One of 10 crystals that contain gallium is to be found whose band gap is 1.28 eV, to within 0.05 eV. LDA calculations in FLEUR treat one candidate at a time. All calculations use structures relaxed earlier with PBE+D3(BJ). Each candidate's mean atomic mass, known in advance, is given below.

```
candidate            mean atomic mass (u)
GaSe (rock salt)                    74.35
GaSBr (Pmmn)                        60.56
GaCuI3Br (Cm)                       98.98
Al2Ga2Te2SeS (P3m1)                 69.96
GaAuCl4 (C2/m)                      68.08
Ga2TeSe2 (R-3m)                     85.00
AlGaIn2Te4 (P3m1)                  104.59
TaGaSe2S2 (P2/m)                    78.79
GaInSeS (P-6m2)                     73.89
AlGaO3 (R3m)                        28.94
```

The choice uses a trend from earlier results for crystals that contain gallium: where the mean atomic mass is higher, the band gap is mostly smaller. AlGaO3 is calculated first and gives 1.86 eV. To lower the result, the next crystal has a higher mean atomic mass: GaSBr, 60.56 u, giving 1.27 eV. With this result the target 1.28 eV is met, and this crystal is the answer.